Target: a density of states near the Fermi level of 0.85 states/eV per atom, within 0.02 states/eV per atom, among 14 films that contain titanium. Each candidate is calculated in turn with PBE in the unnamed code.

Known mean nearest-neighbour distance of the candidates, from previous calculations:

```
candidate            crystal structure                     film  mean nearest-neighbour distance (Å)
TiNb3N4(100)                      Imm2                    5.9 Å                                2.080
TiAl(110)                       P4/mmm                    4.0 Å                                2.743
TiTaAlC(11-20)                  P6_3mc                    7.7 Å                                2.260
Hf3Ti2N5(100)                     C2/m                   13.6 Å                                2.123
TiPt8(001)                      I4/mmm                    7.9 Å                                2.684
HfTi5N6(100)                      C2/m                   12.9 Å                                2.093
Ti2AlC(11-20)                 P6_3/mmc                    6.1 Å                                2.208
Zr2Ti2VN5(010)                    Immm                    4.4 Å                                2.109
Ti3BSe2(001)                         –    9 Å, B at the surface                                2.415
ZrTiSi4(110)                      F222                    8.6 Å                                2.543
TiCu2W(001)                          –   12 Å, W at the surface                                2.602
TiSiGe(001)                       C2/c                    4.4 Å                                2.528
TiCo3Ir3Si3Ge2(100)                  –  14 Å, Ti at the surface                                2.370
Ti3Ta3Cu2Ru4(10-10)              P-3m1                    3.8 Å                                2.474
```

Among films that contain titanium, a larger mean nearest-neighbour distance has mostly gone with a higher density of states near the Fermi level in earlier results. The choice is guided by this.

A first calculation, for TiPt8(001), gives 1.03 states/eV per atom. The value lies above the target. A smaller mean nearest-neighbour distance is therefore sought, and TiCu2W(001), at 2.602 Å, gives 0.92 states/eV per atom. A straight line through the last two results puts the target at a mean nearest-neighbour distance of about 2.550 Å. Of those left, ZrTiSi4(110) comes nearest (2.543 Å) and gives 0.64 states/eV per atom. Between 2.543 Å and 2.602 Å is where the mean nearest-neighbour distance of the wanted crystal is expected to lie, according to the results obtained and the rule followed. No untried candidate is found there, so the search is ended without a match. Of the crystals computed, TiCu2W(001) came closest, at 0.92 states/eV per atom. In total, three runs were made.